## Choice of share of S replaced by Se for a set density of MgS (rock salt)

Which share of S replaced by Se gives MgS (rock salt) a density of 3.592 g/cm³? The tolerance is 0.080 g/cm³. Runs with LDA in CP2K 2026.2 settle this. The permitted settings are 0, 50, 75 and 100 %. Runs at other settings are not possible.

The first run, at 75 %, gives 3.907 g/cm³.

This is too high. One run does not show which way to go. A second run at 100 % gives 4.253 g/cm³.

By a linear estimate, the target lies near 52 %. The next run uses 50 %, which is nearest. It gives 3.538 g/cm³.

This lies within the tolerance, and the search ends.